Finding a crystal with a set band gap among crystals of space group Cmc2_1

Candidates: 11 crystals of space group Cmc2_1. Target band gap: 1.9 eV, within 0.1 eV. Method: PBE in VASP, one candidate at a time.

Earlier calculations supply the formation energy for each candidate. The table below gives them.

| candidate | formation energy (eV/atom) |
|---|---|
| Bi2SiO5 | −1.85 |
| Zn3SO2 | −1.19 |
| WP2 | −0.40 |
| LaTaN2F2 | −2.17 |
| ZrGeTe4 | −0.52 |
| Li4GeS3O | −1.23 |
| Ga2InAs3 | −0.29 |
| Ag2CS3 | 0.13 |
| MgCu2O3 | −1.12 |
| Ag2GeS3 | −0.22 |
| Cd3Se2S | −0.62 |

Earlier results cover crystals of space group Cmc2_1. In these, the band gap is mostly smaller where the formation energy is higher. The search uses this as a guide. The opening candidate, Cd3Se2S, yields 0.6 eV. The result falls short of the target. So the search moves to a lower formation energy, picking Bi2SiO5 (−1.85 eV/atom). The result is 2.7 eV. By a linear estimate, the target lies near a formation energy of −1.38 eV/atom. The next candidate is Li4GeS3O (−1.23 eV/atom), the closest left. It gives 1.9 eV. This is the crystal sought. The search ends after three runs.